The task is to find which of 10 crystals that contain selenium has a density of 3.608 g/cm³, within 0.200 g/cm³. The density is calculated for one candidate at a time, with MS2 in GPAW.

The following list gives the known mean atomic mass for all candidates.

| candidate | mean atomic mass (u) |
|---|---|
| AgSe (zinc blende) | 93 |
| Sn3Te2Se (P-3m1) | 115 |
| ZnSe (wurtzite) | 72 |
| Cd3Te2Se (P3m1) | 112 |
| LaCeTa2SeS (P4mm) | 125 |
| CdSe (wurtzite) | 96 |
| Rb2Se (antifluorite) | 83 |
| Hg3Te2Se (P3m1) | 156 |
| Cd2TeSe (P-4m2) | 108 |
| Cd4TeSeS2 (Cm) | 90 |

For crystals that contain selenium, earlier results indicate that the mean atomic mass and the density mostly rise together, with a higher mean atomic mass going with a higher density. We let this guide the search.

We start with Rb2Se and obtain a density of 3.197 g/cm³. As this falls short, the next choice is AgSe, whose mean atomic mass of 93 u is higher, and its result is 6.129 g/cm³. Taking the last two results as points on a straight line places the target at a mean atomic mass near 84 u. With 90 u, Cd4TeSeS2 is the nearest remaining candidate. It gives 5.315 g/cm³. After three runs, the search stops without finding the crystal it was meant to find. The rule behind the search and the values obtained so far place the wanted mean atomic mass between 83 u and 90 u, but no remaining candidate has a mean atomic mass in that range. Of the crystals computed, Rb2Se came closest, with 3.197 g/cm³.